Finding a target longitudinal speed of sound among crystals of space group Cmmm

We calculate the longitudinal speed of sound of 15 crystals of space group Cmmm one by one with PET-OMat-S in UPET until one lands within 0.2 km/s of 8.4 km/s.

We have the mean atomic mass for all candidates in advance, as listed here.

| candidate | mean atomic mass (u) |
|---|---|
| CaZn3Pd2 | 74.8 |
| Sc3GaN4 | 32.6 |
| Y2MgNiAg | 73.7 |
| ZrV3N4 | 37.5 |
| NbAl | 59.9 |
| TaV4RuO12 | 37.7 |
| MnFe2Co | 56.4 |
| Hf3CN2 | 95.9 |
| Rb2Pt3Se2S2 | 108.7 |
| LaIn2Ni | 106.8 |
| NbSi3C4 | 28.2 |
| Mn2Fe2N | 47.1 |
| CuAg2Rh | 95.5 |
| NiPtRu2 | 114.0 |
| ZrHfCo4Si4 | 61.8 |

The choice draws on earlier results for crystals of space group Cmmm: where the mean atomic mass is higher, the longitudinal speed of sound is mostly lower.

The first calculation, for LaIn2Ni, returns a longitudinal speed of sound of 3.8 km/s. Below target. Next comes ZrV3N4, with a lower mean atomic mass (37.5 u), and the result is 8.4 km/s. The result lies within the tolerance, so this is the crystal we look for, found after two runs.